We set out to find which strain along [0001] under uniaxial stress gives TiSiC2 (P3m1) a volume per atom of 11.675 Å³, within 0.010 Å³, by calculating with PBE in the unnamed plane-wave code. The calculations can only be run at a fixed set of settings, however: -3, -2, -1 and 0 %.

A first calculation at 0 % comes out at 11.815 Å³.
So far the value is too high. Since stretching a crystal usually gives it more volume, the next setting to try is -1 %, which gives 11.753 Å³.
A linear estimate from the last two runs points to roughly -2.3 %, so the next run is at -2 %, the nearest available, giving 11.695 Å³.
Since the last step helped but did not reach the target, the following run is further along, at -3 %, with a result of 11.640 Å³.
No available setting hits the target. The neighbouring settings -3 % and -2 % bracket 11.675 Å³, yet both miss it by more than the tolerance allows. The nearest result comes from -2 %, with 11.695 Å³. Interpolating linearly between them puts the target at roughly -2.4 %.